Objective: one of 10 films that contain aluminium with an electron affinity of 3.70 eV, to within 0.03 eV. Method: PBEsol in the unnamed plane-wave code, one candidate per run.

Earlier calculations give the band gap of each candidate:

<table>
<tr><th>candidate</th><th>crystal structure</th><th>film</th><th>band gap (eV)</th></tr>
<tr><td>AlGa2N3(100)</td><td>Imm2</td><td>6.3 Å</td><td>1.91</td></tr>
<tr><td>AlAuAsBr(010)</td><td>Cc</td><td>22.8 Å</td><td>1.58</td></tr>
<tr><td>AlAgHg2S4(100)</td><td>I-42m</td><td>5.8 Å</td><td>2.04</td></tr>
<tr><td>Al5SbAs3P(11-20)</td><td>R3m</td><td>8.1 Å</td><td>0.85</td></tr>
<tr><td>Al3InSb3As(11-20)</td><td>R3m</td><td>13.0 Å</td><td>0.35</td></tr>
<tr><td>AlGaIn3P5(010)</td><td>Cm</td><td>6.0 Å</td><td>0.54</td></tr>
<tr><td>Al3InAs4(010)</td><td>Cm</td><td>8.2 Å</td><td>1.55</td></tr>
<tr><td>AlGa3P2N2(010)</td><td>Cm</td><td>3.5 Å</td><td>2.45</td></tr>
<tr><td>Al2GaIn2P5(11-20)</td><td>R3m</td><td>4.0 Å</td><td>1.93</td></tr>
<tr><td>AlGa2BAs4(11-20)</td><td>P3m1</td><td>3.8 Å</td><td>1.35</td></tr>
</table>

The selection is guided by earlier results for films that contain aluminium: in these, the electron affinity mostly falls as the band gap rises.

The search starts with AlGaIn3P5(010): 4.83 eV.

Since the result is too high, the next candidate has a larger band gap. AlGa3P2N2(010), with 2.45 eV, gives 3.36 eV.

Linear estimate: band gap of about 2.01 eV. Among the remaining candidates, AlAgHg2S4(100) (2.04 eV) is nearest and yields 4.27 eV.

The search concludes with a negative result. From the values obtained and the guiding rule, the band gap of the sought crystal is bounded by 2.04 eV and 2.45 eV. No untried candidate falls between these bounds. The closest result, 3.36 eV, was obtained for AlGa3P2N2(010), after three runs in total.